The task was to identify which of 9 crystals of space group I-4 has a reflectance at 589 nm of 17.5 % within 0.9 %. The reflectance at 589 nm was computed successively for individual candidates with r2SCAN in VASP.

As a starting point, the table below lists the band gap of each candidate as obtained in earlier calculations.

\begin{tabular}{lr}
\hline
candidate & band gap (eV) \\
\hline
MgCuAgSiSe4 & 1.14 \\
MgAg2SnSe4 & 0.74 \\
Mg2SiSnAs4 & 1.55 \\
GeCO4 & 5.34 \\
ZnCuAgSiSe4 & 0.71 \\
NaAlAgBS4 & 2.75 \\
TiGeO4 & 4.58 \\
Na2AlBS4 & 4.17 \\
CdCu2SiTe4 & 0.69 \\
\hline
\end{tabular}

The choice of candidates was guided by earlier results for crystals of space group I-4, in which a larger band gap mostly goes with a lower reflectance at 589 nm.

We began with TiGeO4, for which the reflectance at 589 nm is 6.7 %.

As the result falls short of the target, we turned to a crystal with a smaller band gap, namely NaAlAgBS4 (2.75 eV), which yields 17.6 %.

This agrees with the target of 17.5 % within the tolerance, so this crystal is the one sought, identified after two runs.